## Matching a set elastic constant C11 within crystals that contain oxygen

Which of the 11 crystals that contain oxygen reaches an elastic constant C11 of 230 GPa, within 5 GPa, follows from calculations with MACE-MPA-0 in MACE, run for one candidate at a time.

Earlier calculations give the formation energy of each candidate, as the following table lists.

| candidate | structure | formation energy (eV/atom) |
|---|---|---|
| Ti2SnPbO6 | Fm-3m | -2.39 |
| YCuSeO | R3m | -1.81 |
| BaNb2PbO6 | P4/mmm | -2.50 |
| Ba2LaTi3O8 | P4/mmm | -3.16 |
| ZnCuO2 | P4/mmm | -0.98 |
| In2CO | P-6m2 | -0.07 |
| ThGeO4 | I4_1/amd | -2.96 |
| TiTa3O8 | P4/mmm | -2.69 |
| AlGaO3 | cubic perovskite | -1.78 |
| PbZrO3 | cubic perovskite | -2.54 |
| AgPt2BiO4 | I4/mmm | -0.53 |

Earlier results for crystals that contain oxygen show that those with a higher formation energy mostly have a lower elastic constant C11. This guides the choice of candidates.

Starting with YCuSeO, the search obtains 165 GPa. The result falls short of the target. The search moves to a lower formation energy and takes TiTa3O8 (-2.69 eV/atom), which gives 359 GPa. A straight line through the last two results puts the target at a formation energy of about -2.10 eV/atom. Among the remaining candidates, Ti2SnPbO6 comes nearest (-2.39 eV/atom) and gives 296 GPa. The search ends without a match. The results so far and the rule that guides the search place the wanted crystal at a formation energy between -2.39 eV/atom and -1.81 eV/atom, but no untried candidate falls in that range. The closest result belongs to YCuSeO, at 165 GPa.